**Crystals of space group P3m1: locating a crystal by its net spin moment per atom**

Calculations with PBE in CP2K, done one candidate at a time, were used to find which of 9 crystals of space group P3m1 has a net spin moment per atom of 1.22 μB, within 0.05 μB. Structures were not relaxed at this level but taken from a PBEsol relaxation. For reference, here is the density of states near the Fermi level of every candidate, taken from earlier calculations:

| candidate | DOS within 0.2 eV of the Fermi level (states/eV per atom) |
|---|---|
| LaTiO3 | 0.872 |
| Co3Ru2W | 1.113 |
| MnCrAsP | 0.719 |
| VMnCS | 0.642 |
| CoHgSeO | 0.747 |
| MnCrSbP | 0.556 |
| Ti4MoAs4C | 0.932 |
| MnFe2CoGe2 | 0.623 |
| MnCrBiP | 0.613 |

For crystals of space group P3m1, previous results show a trend: higher density of states near the Fermi level, mostly smaller net spin moment per atom. The choice of candidates follows it.

The calculated net spin moment per atom of LaTiO3, the first candidate, is 0.00 μB.

Below target, so the next candidate has a lower density of states near the Fermi level: MnCrSbP at 0.556 states/eV per atom. It gives 1.24 μB.

MnCrSbP meets the target with 1.24 μB, after two runs.